### Finding the isotropic strain that gives CdTe (zinc blende) its wanted volume per atom

The task: find the isotropic strain that gives CdTe (zinc blende) a volume per atom of 38.5 Å³, within 0.2 Å³. We use r2SCAN in the unnamed plane-wave code. Only the settings 0, +0.5, +1, +1.5, +2, +2.5 and +3 % are available for a run, and the search stays within them.

At +2 %, the first calculation yields 37.4 Å³.

So far the value is too low. We know that a stretched lattice has more volume per atom. This points to +3 % as the next setting, and it yields 38.5 Å³.

This meets the target of 38.5 Å³ within the tolerance, after two runs in total.